The task is to find, among 14 crystals of three elements, one with an elastic constant C33 of 291.1 GPa (within 10.0 GPa). Candidates are calculated one by one using PET-OMat-S in UPET 0.3.1. For reference, the table below gives the mean nearest-neighbour distance of the candidates, taken from earlier calculations.

```
candidate          mean nearest-neighbour distance (Å)
V2Cu3Ir3 (P-4m2)                                  2.62
ScTaC2 (P6_3/mmc)                                 2.26
AlIn2N3 (P-3m1)                                   2.22
Co3RuSi8 (R-3m)                                   2.32
HfWC (P3m1)                                       2.19
ZrNb4N5 (R-3m)                                    2.23
Ti2AlAs3 (P-6m2)                                  2.62
Mg3CdO4 (P-4m2)                                   2.03
ZnCo6P4 (P-6m2)                                   2.27
Zr5VC4 (P-3m1)                                    2.24
Ba3NaP (P6_3/mmc)                                 3.40
CsCu4As3 (P4/mmm)                                 2.58
Na3I2Br (P-6m2)                                   3.17
Co2PdRu (P4/mmm)                                  2.54
```

The choice is guided by earlier results for crystals of three elements. There, crystals with a larger mean nearest-neighbour distance mostly had a lower elastic constant C33. The search opens with ScTaC2, whose elastic constant C33 is 329.4 GPa. The last result sits above the target. Next comes Co3RuSi8, with its larger mean nearest-neighbour distance of 2.32 Å, and it gives 249.0 GPa. That is too low, so next is a crystal with a smaller mean nearest-neighbour distance. This is ZnCo6P4, at 2.27 Å, and it gives 281.7 GPa. That matches 291.1 GPa within the tolerance, so this is our crystal.